**Finding the thickness of a film with (11-20) faces that gives NbMo2CN2 (P3m1) a set mean nearest-neighbour distance**

Goal: a mean nearest-neighbour distance of 2.106 Å ± 0.002 Å for NbMo2CN2 (P3m1), by varying the thickness of a film with (11-20) faces. Calculations: PBE, the unnamed code. The available settings are 4.4, 5.8, 7.3 and 8.8 Å, and no others.

A first run at 5.8 Å yields 2.074 Å.

Too low, and one run shows no direction, so a second run follows at 8.8 Å: 2.106 Å.

This lies within the tolerance. Done after two runs.